Search over biaxial strain in the (010) plane for a target volume per atom of P (Cmce)

The biaxial strain in the (010) plane is sought at which the volume per atom of P (Cmce) comes to 18.197 Å³, to within 0.040 Å³. Runs use PBE+D3(BJ) with GPAW. The answer is limited to the computed settings, which are 0, +0.8, +1.6 and +2.4 %.

The first run, at 0 %, gives 17.633 Å³. The current result is too low, and stretching a crystal usually gives it more volume. The search therefore moves to +1.6 %. This gives 18.183 Å³. This is within the tolerance of the target, and the search ends after two runs.